Finding the biaxial strain in the (0001) plane that gives Si3N4 (P6_3/m) a wanted strain normal to the plane

We want the strain normal to the plane of Si3N4 (P6_3/m) to come to -0.266 %, within 0.060 %, by changing the biaxial strain in the (0001) plane. Calculations with PBE in the unnamed code show when it does. The choice is limited to -1.5, -0.75, +0.75 and +1.5 %, the only settings at which runs can be made.

Start with -1.5 %: the result is 0.663 %.

The current value is too high. Since a crystal that is stretched in a plane usually gets thinner across it, we choose +0.75 %, and the result is -0.289 %. The result is within the tolerance, so no more runs are needed. The search took two runs.